Setting the maximum atomic spin moment of FeNi2Ge (P4/mmm) by adjusting the biaxial strain in the (001) plane

At what biaxial strain in the (001) plane does FeNi2Ge (P4/mmm) reach a maximum atomic spin moment of 2.02 μB, to within 0.01 μB? Calculations with PBEsol in VASP answer this. Only the settings -2, -1, 0, +1 and +2 % are available for runs.

A first calculation at 0 % yields 2.07 μB. That is too high, and a single run does not show which way to go, so a second run is made at -1 %. It gives 2.02 μB. This meets the target of 2.02 μB within the tolerance, so no further runs are needed.